### A target electron affinity among films with (11-20) faces

The task is to pick, from 10 films with (11-20) faces, one with an electron affinity of 2.367 eV, allowing 0.100 eV either way. The electron affinity of each candidate is calculated with PBE0@PBE in GPAW 26.7.0, one at a time. Before these calculations, the structures had been relaxed with another method, PBE.

The table below lists the band gap for each candidate, taken from earlier calculations.

| candidate | crystal structure | film | band gap (eV) |
|---|---|---|---|
| MgPbSeS(11-20) | R3m | 4.0 Å | 4.02 |
| Sr2ClF3(11-20) | R3m | 4.2 Å | 7.25 |
| AlGaIn2N4(11-20) | P3m1 | 8.4 Å | 2.46 |
| LaYO3(11-20) | P3m1 | 3.8 Å | 5.05 |
| Si5Ge(11-20) | P3m1 | 3.9 Å, H-capped | 3.51 |
| La2SO2(11-20) | P-3m1 | 6.1 Å | 4.09 |
| CdHgS2(11-20) | R3m | 4.2 Å | 3.18 |
| ZrCdSeC(11-20) | P3m1 | 8.0 Å | 2.17 |
| Cd2TeSe(11-20) | P3m1 | 9.1 Å | 2.82 |
| CdZnS2(11-20) | R3m | 8.0 Å | 3.67 |

Among films with (11-20) faces, earlier results show that the electron affinity is mostly smaller when the band gap is larger. This guided which candidate we tried.

1. First we calculate La2SO2(11-20), which gives 1.004 eV.
2. The result is below the target. Following the rule of thumb, we turn to a smaller band gap and try ZrCdSeC(11-20) (2.17 eV), which gives 3.094 eV.
3. A linear estimate from the last two results points to a band gap of roughly 2.84 eV. Among the crystals not yet calculated, Cd2TeSe(11-20) is nearest at 2.82 eV, and we obtain 3.629 eV.
4. The result for Cd2TeSe(11-20) does not fit the rule of thumb, since it lies further from the target than before. More than the band gap must play a part, so we keep searching. Since we are above the target, we look for a larger band gap. For MgPbSeS(11-20) it is 4.02 eV, and the result is 2.280 eV.

That matches the target of 2.367 eV, and so this crystal is the one sought. The search took four runs in total.